## Selecting from crystals that contain germanium by band gap

Calculations with HSE06@PBE in GPAW 26.7.0 were made, one candidate at a time, to find which of 8 crystals that contain germanium reached a band gap of 5.000 eV, within 0.200 eV. Relaxation of the crystal structures had been carried out beforehand with r2SCAN. The following table lists the known mean atomic mass of each candidate.

| candidate | mean atomic mass (u) |
|---|---|
| Ga8GeSnO16 (P-1) | 38.7 |
| Mg2SiGeN4 (P2_1) | 25.7 |
| Si5Ge (P-3m1) | 35.5 |
| Ge8Te3Se2S3 (C2/m) | 76.1 |
| WGeO4 (Pnna) | 53.4 |
| Mg2Si2GeO8 (C2/m) | 23.5 |
| Lu3GeN3O2 (Fmm2) | 74.6 |
| Rb8SiGeO8 (P1) | 50.7 |

Among crystals that contain germanium, earlier results had shown that a higher mean atomic mass was mostly accompanied by a smaller band gap. I used this to choose the next candidate.

1. The search began with Lu3GeN3O2, which gave 3.878 eV.
2. The result was too low. A candidate with a lower mean atomic mass was therefore chosen, WGeO4 at 53.4 u, and it gave 2.347 eV.
3. The calculation for WGeO4 did not follow the rule of thumb and led away from the target, so the mean atomic mass was not the only factor. Further candidates were then tried. As the result lay below the target, Mg2Si2GeO8 was taken next for its lower mean atomic mass of 23.5 u, and it gave 5.322 eV.
4. A linear estimate from the last two results put the target near a mean atomic mass of 26.7 u. The closest remaining candidate was Mg2SiGeN4 (25.7 u), which gave 4.900 eV.

This crystal therefore matched the target of 5.000 eV, and the search was complete after four runs.